The question was at which share of Ti replaced by Hf the formation energy of Y4Ti3SnO14 (R-3m) came to -3.2550 eV/atom, within 0.0090 eV/atom. This was answered by PBE calculations in SIESTA 5.4.2. We could run the calculations at 0, 33.3, 66.7 and 100 %, and at no other settings.

The series began at 100 %, with a result of -3.3226 eV/atom. The first run had used a setting at one end of the range, and its result was too low. Only settings on one side were left, so 33.3 % came next. It gave -3.2307 eV/atom. The results at 33.3 % and 100 % lay on either side of the target. A run at 66.7 %, between the two, gave -3.2756 eV/atom. The search stopped without success. Runs at the neighbouring settings 33.3 % and 66.7 % fell on either side of the target, -3.2550 eV/atom, both outside the tolerance. 66.7 % was the closer, with -3.2756 eV/atom. By linear interpolation the target corresponded to about 51 %.